This section asks one question. What biaxial strain in the (10-10) plane gives GaInSb2 (P3m1) a mean nearest-neighbour distance of 2.693 Å, within 0.002 Å? Runs with MACE-MPA-0 in MACE 0.3.16 settle it. The available settings are -3.6, -2.4, -1.2 and 0 %. No others can be used.

We start at 0 %. The result is 2.733 Å. The current result is too high. Because stretching a crystal usually moves its atoms apart, the search turned to -1.2 %, which gave 2.718 Å. A linear estimate from the last two runs points to about -3.2 %. We run the closest setting, -3.6 %, and get 2.692 Å. This meets the target of 2.693 Å within the tolerance. The search ends after three runs.

The table below lists all runs in the order they were made.

```
strain (%),mean nearest-neighbour distance (Å)
0,2.733
-1.2,2.718
-3.6,2.692
```